The aim is to establish, by PBEsol calculations in SIESTA, the biaxial strain in the (100) plane at which the band gap of Ba2TiSnO6 (P4/mmm) equals 1.825 eV to within 0.010 eV. Only the settings -0.8, 0, +0.8 and +1.6 % are available for calculation.

The initial run was made at -0.8 % and gave 1.853 eV. Because the first setting was at the edge of the range and its value was too high, the remaining settings all lie in one direction. 0 % follows and returns 1.823 eV.

The result is within tolerance of the target of 1.825 eV, and the search closes here. An interpolation between the results places an exact 1.825 eV at about -0.053 %.